Calculations at the PBEsol level in FLEUR are used here to find at which biaxial strain in the (110) plane the Fermi velocity of ScS (rock salt) equals 7.287 ×10⁵ m/s, within 0.010 ×10⁵ m/s. At present, the calculations can be carried out at -1.5, -0.75, 0, +0.75 and +1.5 % only.

A first run at 0 % comes out at 7.503 ×10⁵ m/s. As the value is above the target and the direction is not yet known, a run at +0.75 % follows. The result is 7.396 ×10⁵ m/s. The linear estimate through the last two points is about +1.51 %. At +1.5 %, the nearest setting available, the result is 7.287 ×10⁵ m/s. Here the result falls within the tolerance around the target 7.287 ×10⁵ m/s, and the search ends.